Goal: find the biaxial strain in the (0001) plane at which the volume per atom of Al3InO6 (R32) reaches 9.277 Å³, within 0.030 Å³. Calculated with PBEsol in VASP. We can compute at -2, -1, 0, +1 and +2 % and at no other settings.

Initial setting 0 %. Got 9.546 Å³. The result is too high. From physics, stretching a crystal usually gives it more volume. So the search goes to -2 %. It gives 9.286 Å³. This meets the target of 9.277 Å³. Done after two runs.